Selecting among crystals that contain oxygen a crystal with a chosen mean nearest-neighbour distance

This section shows how to search a set of 12 crystals that contain oxygen for a mean nearest-neighbour distance of 1.109 Å, within 0.040 Å. The mean nearest-neighbour distance of each candidate is calculated in turn with rVV10 in the unnamed plane-wave code.

The following table lists the known mean atomic mass of each crystal.

```
candidate	structure	mean atomic mass (u)
PdIClO8	R3	36.1
PdPtTe4O10	P-1	60.7
SiO2	fluorite	20.0
Cd3NiO4	I4mm	57.5
NbSn2BiO6	Pmm2	63.5
H4CN2O	P2_12_12	7.5
Mo3TeO12	Pm	38.0
InCuO	Pma2	64.8
TeH5C9ClO	P-1	17.2
Ca2LiOsO6	Fm-3m	37.3
MgCd3Sn2O6	P4mm	57.9
Ge4TeSeSO	Pm	68.1
```

Among crystals that contain oxygen, a higher mean atomic mass has mostly gone together with a larger mean nearest-neighbour distance in earlier results. This helps us decide which candidate to try next.

We begin with Ca2LiOsO6. Its mean nearest-neighbour distance comes out as 2.065 Å.

Since the value is too high, the next candidate should have a lower mean atomic mass. We take H4CN2O (7.5 u) and find 1.084 Å.

Since the value lies within the tolerance, this is the crystal we set out to find. In total the search required two runs.